## Finding the biaxial strain in its plane at which NbMoO4 (single layer) has the wanted work function

We want to find the biaxial strain in its plane at which the work function of NbMoO4 (single layer) comes to 7.33 eV, to within 0.01 eV, using PBEsol calculations in GPAW 26.7.0. We can run the calculation at 0, +1.2, +2.4 and +3.6 %, but not at settings between these values.

The search begins at 0 %, with a result of 7.36 eV. The first run already used the setting at the end of the range, and its value came out too high. Only settings on one side remain, so the next run used +1.2 %, which gave 7.33 eV. The target is met at +1.2 % with 7.33 eV. In total the search needed two runs.